The aim here is to find the pressure for which Si2GeSn3N8 (Cm) has a band gap of 2.064 eV, to within 0.010 eV. Calculations were carried out with VASP 6.6.1 at the MVS level. Structural relaxation had been carried out with r2SCAN before the present calculations. Runs are available at 0, 2.5, 5 and 10 GPa and at no other settings.

The initial setting of 0 GPa results in 2.009 eV. An undershoot at the very first run, which used the outermost setting, leaves a single direction open. Moving one step in that direction, to 5 GPa, gives 2.126 eV. A straight line through the last two runs reaches the target at about 2.4 GPa. The nearest available setting is 2.5 GPa, which gives 2.068 eV. This lies within the tolerance, and the search ends here.